## Candidates among crystals of space group I-4m2 for a required volume per atom

Which of 17 crystals of space group I-4m2 has a volume per atom of 17.69 Å³, within 0.90 Å³? The volume per atom is calculated with r2SCAN in the unnamed code, one candidate at a time. The mean atomic mass of each candidate is already known and is listed below.

| candidate | mean atomic mass (u) |
|---|---|
| BaMgIn3 | 101.22 |
| TiGa2Ag | 73.80 |
| MnAuSb | 124.56 |
| LaNbSi2O8 | 34.66 |
| GaIn4Sb5 | 113.78 |
| CsRbCuBr4 | 85.93 |
| Ga2InN3 | 49.38 |
| Ge4Sn | 81.85 |
| Zn2CdTe3 | 104.33 |
| ZrTi2WGe4 | 82.66 |
| InSn | 116.76 |
| LuScTa2O8 | 59.15 |
| ZrTiW2N4 | 70.35 |
| Zr2HfTiN4 | 58.10 |
| CsNaPdI2Br4 | 92.86 |
| GaGe | 71.18 |
| Ta2Mo2CN | 96.64 |

Earlier results for crystals of space group I-4m2 show that a higher mean atomic mass mostly goes with a larger volume per atom. This is used to guide the choice of candidates.

1. A first calculation is made for CsRbCuBr4, giving 39.23 Å³.
2. Since the result is too high, a lower mean atomic mass is required. The candidate LaNbSi2O8 (34.66 u) gives 11.87 Å³.
3. By a straight line through the last two points, the target lies near a mean atomic mass of 45.57 u. Ga2InN3, with 49.38 u, comes closest and gives 12.67 Å³.
4. Since the result is too low, a higher mean atomic mass is required. The candidate LuScTa2O8 (59.15 u) gives 13.55 Å³.
5. The value falls short of the target. Next, GaGe is chosen for its higher mean atomic mass (71.18 u), and 18.44 Å³ is obtained.

This is the crystal that was sought, and the search ends after five runs.